# Share of Al replaced by Ga as a means to set the mean nearest-neighbour distance of AlAs (zinc blende)

This section finds the share of Al replaced by Ga at which AlAs (zinc blende) has a mean nearest-neighbour distance of 2.4851 Å, within 0.0004 Å. The runs use MACE-MPA-0 in MACE. The available runs are limited to 0, 25, 50, 75 and 100 %.

A first run is made at 25 %. The result is 2.4772 Å. The value is too low. The direction is not yet known. A second run at 50 % gives 2.4779 Å. The result moved the right way, not far enough. The search goes on to 75 %, which gives 2.4783 Å. The value moved toward the target but did not reach it. So the next run is at 100 %, further along. It gives 2.4851 Å. With this, the target is reached. Four runs were needed in total.

All runs described above are collected in the following table. They appear in the order of calculation.

| share replaced (%) | mean nearest-neighbour distance (Å) |
|---|---|
| 25 | 2.4772 |
| 50 | 2.4779 |
| 75 | 2.4783 |
| 100 | 2.4851 |